MgMnZnN3 (Cc): biaxial strain in the (100) plane required for a given strain normal to the plane

For MgMnZnN3 (Cc), the strain normal to the plane is to be brought to 2.236 %, within 0.200 %, by choice of biaxial strain in the (100) plane. Each run is a calculation with PET-OMat-S in UPET 0.3.1. The set of settings for which results can be obtained is limited to -2.4, -1.2, +1.2 and +2.4 %.

Starting at -1.2 % gives 1.111 %.

The value so far is too low. Since a crystal that is stretched in a plane usually gets thinner across it, the next run uses -2.4 %. It gives 2.320 %.

The tolerance is met, so no further run is needed.

An exact value of 2.236 % corresponds, by interpolation, to about -2.32 %.